Among 17 films that contain barium, we search for an ionisation energy of 7.43 eV, with a tolerance of 0.20 eV. The ionisation energy is calculated for one candidate after another, with PBEsol in VASP. We already have the band gap for each candidate from earlier calculations. Here they are.

| candidate | crystal structure | film | band gap (eV) |
|---|---|---|---|
| BaZnO2(10-10) | P3_121 | 6.8 Å | 1.9 |
| Ba2TlPCl2(11-20) | P-6m2 | 4.4 Å | 0.4 |
| BaCa2As2(100) | Cmc2_1 | 9.3 Å | 0.5 |
| BaCdSbF(100) | P4/nmm | 9.1 Å | 0.8 |
| BaTe3(100) | P-42_1m | 4.0 Å | 0.6 |
| BaZn2As2(101) | I4/mmm | 3.9 Å | 0.6 |
| BaI2(001) | Pnma | 10.6 Å | 3.9 |
| BaTaSbO6(11-20) | P312 | 10.7 Å | 2.5 |
| BaSrCl4(101) | P4/mmm | 12.3 Å | 5.1 |
| BaCu2PbO3(100) | – | 13 Å, Pb at the surface | 0.9 |
| BaPCl(010) | Cc | 4.7 Å | 1.2 |
| Ba2ZnO3(001) | C2/c | 18.7 Å | 2.5 |
| Ba2SnO4(001) | I4/mmm | 6.6 Å | 2.3 |
| BaZrS3(100) | Pnma | 7.1 Å | 1.6 |
| BaCl2(10-10) | P-62m | 6.9 Å | 5.2 |
| BaSrO2(110) | P4/mmm | 8.0 Å | 1.9 |
| BaLiTeF(100) | P4/nmm | 4.5 Å | 2.2 |

Earlier results for films that contain barium show a trend. Those with a larger band gap mostly have a higher ionisation energy. I used this to choose the next candidate.

1. We start with BaTaSbO6(11-20). The result is 7.22 eV.
2. The value is too low, so the next crystal needs a larger band gap. We try BaI2(001) (3.9 eV) and get 6.62 eV.
3. The result for BaI2(001) moved away from the target. This goes against the rule of thumb. So band gap is not all that counts. We continue the search. Since the result is too low, we look for a larger band gap. BaSrCl4(101) has 5.1 eV. Its result is 7.11 eV.
4. The result is below the target. The next candidate should have a larger band gap. We choose BaCl2(10-10), at 5.2 eV. It gives 7.52 eV.

It meets the target within the tolerance. The search needed four runs to find this crystal.